For GeSiC2 (P3m1), the maximum zone-centre phonon frequency without LO shift is to reach 685 cm⁻¹, within 4 cm⁻¹. The biaxial strain in the (11-20) plane needed for this is found with GFN1-xTB calculations in tblite 0.8.0. Values can be obtained at 0, +1.2, +2.4 and +3.6 %, but not in between.

At +3.6 %, the first run gives 632 cm⁻¹.

The opening run used the extreme setting at one end. Its result was too low. So the search moves inward to +1.2 %. This gives 685 cm⁻¹. That is within the tolerance, so no further run is needed.